At what share of Ba replaced by Sr does the density of Ba3PbO (Pm-3m) come to 6.00 g/cm³, within 0.03 g/cm³? The runs below, done with PBE+D3(BJ) in CP2K 2026.2, answer this. Keep in mind that we can run it at 0, 33.3, 66.7 and 100 %, and at no other setting.

The first run, at 66.7 %, gave 5.94 g/cm³. That is too low, and from one run alone it isn't clear which way to go, so the second run was at 33.3 %. It gave 6.10 g/cm³. Neither 33.3 % nor 66.7 % gives a result within the tolerance, although they are neighbouring settings and 6.00 g/cm³ lies between their results. Of the two, 66.7 % comes closest, at 5.94 g/cm³. Drawing a straight line between the two results puts the target at about 54 %.